Using LDA in SIESTA, the maximum zone-centre phonon frequency without LO shift of 13 crystals of space group P6/mmm is calculated one candidate at a time until one lies within 30.0 cm⁻¹ of 174.9 cm⁻¹. For each candidate, the mean nearest-neighbour distance from earlier calculations is given in the table.

| candidate | mean nearest-neighbour distance (Å) |
|---|---|
| WO3 | 1.894 |
| SrHfCu10 | 2.477 |
| Li3N | 1.999 |
| Li3P | 2.424 |
| NbB2 | 1.993 |
| KAu5 | 2.853 |
| VAl2 | 2.533 |
| NbGa2 | 2.611 |
| TaB2 | 1.983 |
| Li3As | 2.493 |
| NbAu2 | 2.671 |
| MgB2 | 2.001 |
| MnB2 | 1.881 |

Earlier results for crystals of space group P6/mmm show that those with a larger mean nearest-neighbour distance mostly have a lower maximum zone-centre phonon frequency without LO shift. This trend guides the choice of candidates. For the first candidate, NbGa2, the maximum zone-centre phonon frequency without LO shift comes out as 225.2 cm⁻¹. This is too high, so a crystal with a larger mean nearest-neighbour distance is next: NbAu2, with a mean nearest-neighbour distance of 2.671 Å. It gives 191.4 cm⁻¹. This meets the target: NbAu2, at 191.4 cm⁻¹.